The question is at which biaxial strain in the (001) plane the in-plane stress of Ba2ZrSnO6 (P4/mmm) reaches 4.244 GPa, within 0.900 GPa. It is answered by rigid-ion Morse calculations in LAMMPS 22 Jul 2025. The runs are restricted to -2.4, -1.2, +1.2 and +2.4 %.

First, -1.2 % is tried. This gives -4.685 GPa. It is known that more stretching needs more tensile stress. With the current value too low, the search was therefore moved to +1.2 %, which gave 4.018 GPa. The result lies close enough to the target, and no further runs are needed. In total, two runs were made.